# Finding the biaxial strain in the (0001) plane that gives MnSnO3 (R-3) the wanted mean nearest-neighbour distance

Here's a search for the biaxial strain in the (0001) plane at which MnSnO3 (R-3) has a mean nearest-neighbour distance of 2.079 Å (tolerance 0.001 Å). All runs are PBE, done in VASP. The calculations can only be done at -2.25, -1.5, -0.75 and 0 %. Any answer has to come from that set.

First run: 0 %, giving 2.086 Å.

The value so far is too high. Since stretching a crystal usually moves its atoms apart, the next setting to try is -0.75 %, which gave 2.079 Å.

That sits within the tolerance of the target, so no further runs are needed. Total: two runs.